**Effect of biaxial strain in the (0001) plane on the band gap of HfTiSi2C4 (P3m1)**

The search determines the biaxial strain in the (0001) plane at which the band gap of HfTiSi2C4 (P3m1) reaches 2.34 eV to within 0.01 eV, using B3LYP calculations in VASP. Before these calculations, the structures were relaxed with PBE. Results are available solely for -3, -1.5, 0, +1.5 and +3 %.

At 0 % the result is 2.31 eV. The value is too low, and one run does not show which way to go, so +3 % is tried next: 2.45 eV. With the target bracketed by 0 % and +3 %, a run at +1.5 % yields 2.38 eV. Neither 0 % nor +1.5 %, adjacent among the available settings, gives a result within the tolerance of the target value, although the target of 2.34 eV lies between them. The best available is 0 %, at 2.31 eV. The straight line joining the two results meets the target at about +0.6 %.